The question for this entry: at which thickness of a film with (110) faces does the mean nearest-neighbour distance of RuSi (CsCl type) reach 2.5029 Å, within 0.0007 Å? We answer it with MACE-MPA-0 calculations in MACE. Only 6.2, 8.3, 10.4 and 12.5 Å are available as settings for a run.

Our first setting is 6.2 Å. It gives 2.5084 Å. The first run sat at one end of the available range and came out too high, so only settings on one side remain. The next run uses 10.4 Å and gives 2.4977 Å.

The target lies between the results at 6.2 Å and 10.4 Å, so the next run is at 8.3 Å, between the two. It gives 2.5028 Å. This is close enough to the target of 2.5029 Å, and the search stops after three runs.

For reference, here are all the runs from this entry, in the order they were done.

```
thickness (Å)  mean nearest-neighbour distance (Å)
6.2                                         2.5084
10.4                                        2.4977
8.3                                         2.5028
```